**Matching a required Debye temperature within a set of crystals that contain mercury**

The objective was a Debye temperature of 261 K, within 3 K, from one of 10 crystals that contain mercury. Candidates were calculated one after another in the unnamed plane-wave code with PBEsol. The volume per atom of each candidate was already known from earlier calculations and is listed below.

| candidate | structure | volume per atom (Å³) |
|---|---|---|
| Zn3HgSe4 | Cm | 23.86 |
| Li2HgSiSe4 | Aem2 | 23.91 |
| Hg2SeS | P3m1 | 27.07 |
| Zn3Hg2SeS4 | R3m | 22.18 |
| Zn3HgSeS3 | P3m1 | 21.42 |
| Zn5HgTe5S | P3m1 | 27.45 |
| Cd2HgS3 | P3m1 | 24.91 |
| Hg4TeS3 | P-43m | 27.51 |
| Hg4SeS3 | P3m1 | 26.20 |
| In2HgTe4 | I-42m | 34.23 |

The candidates were ordered using a trend found in earlier results for crystals that contain mercury: those with a larger volume per atom mostly had a lower Debye temperature. The first candidate was Hg4SeS3, with a Debye temperature of 158 K. With the result too low, the search moved to a smaller volume per atom: Zn3HgSeS3 (21.42 Å³), which gave 263 K. This crystal satisfied the criterion, and the search was closed.